### Finding the biaxial strain in the (001) plane that gives FeSb (Cmcm) a chosen volume per atom

The aim is to find the biaxial strain in the (001) plane that gives FeSb (Cmcm) a volume per atom of 16.849 Å³, to within 0.020 Å³. Runs with PBEsol in VASP settle the question. Runs are available only at the following settings: -0.5, 0, +0.5 and +1 %.

Starting at 0 %, the calculation gives 16.807 Å³. So far the result is too low. It is known that stretching a crystal usually gives it more volume, which points the search toward +1 %. That run gives 17.025 Å³.

The target lies between the results at 0 % and +1 %, so the next run is at +0.5 %, between the two. It gives 16.914 Å³. No setting meets the tolerance. The target of 16.849 Å³ lies between the results for 0 % and +0.5 %, but neither is close enough. The closest is 0 %, with 16.807 Å³. A straight line between the two results reaches 16.849 Å³ at about +0.20 %.

All runs from this section are collected below, in the order in which they were made.

| strain (%) | volume per atom (Å³) |
|---|---|
| 0 | 16.807 |
| 1 | 17.025 |
| 0.5 | 16.914 |